### Locating the thickness of a film with (11-20) faces at which ZrWC2 (P-6m2) attains a given mean nearest-neighbour distance

The aim was to find the thickness of a film with (11-20) faces for which ZrWC2 (P-6m2) has a mean nearest-neighbour distance of 2.1388 Å, to a tolerance of 0.0020 Å. Calculations were carried out with MACE-MPA-0 in MACE 0.3.16. Runs are available at 4.6, 6.2, 7.7 and 9.3 Å and at no other settings.

An initial calculation at 9.3 Å returned 2.1469 Å. An extreme setting was used for the first run, and its value exceeded the target. The remaining candidates therefore all lay to one side of it. Moving to 7.7 Å gave 2.1385 Å. With this value inside the tolerance, the search was concluded.